Among 12 bismuth-doped crystals, I want one whose substitution energy is 8.891 eV, within 0.300 eV. I run PBEsol in VASP, one candidate after another. Known distances to the site's neighbours of the candidates, from earlier calculations:

```
candidate,crystal structure,defect,mean distance to neighbours (Å)
Cs3Sb2Cl9,P321,"Bi-doped, cell of 28 atoms",2.6958
Ag3SbS3,R3c,"Bi-doped, cell of 28 atoms",2.6087
MgO,rock salt,"Bi-doped, cell of 32 atoms",2.3400
ZrHfN2,P-3m1,"Bi-doped, cell of 32 atoms",2.4313
HfNbO4,P-4m2,"Bi-doped, cell of 24 atoms",2.4110
ZrHfO4,Cmmm,"Bi-doped, cell of 24 atoms",2.2144
SnS2,I-42d,"Bi-doped, cell of 30 atoms",2.6026
Cd4Se3S,P3m1,"Bi-doped, cell of 32 atoms",2.8133
Hf4CoIr3Sb4,P-43m,"Bi-doped, cell of 24 atoms",2.9651
Si5Sn,I-4m2,"Bi-doped, cell of 30 atoms",2.6542
MoN,WC type,"Bi-doped, cell of 36 atoms",2.3974
Zr2Hf2N3,R3m,"Bi-doped, cell of 28 atoms",2.4871
```

I rely on a trend seen in earlier results for bismuth-doped crystals: a larger distance to the site's neighbours usually means a lower substitution energy.

I begin with Bi-doped ZrHfN2 and get a substitution energy of 7.062 eV. Below target. The next choice is Bi-doped MgO, with a smaller distance to the site's neighbours of 2.3400 Å, giving 8.728 eV. That matches 8.891 eV, so the search ends here.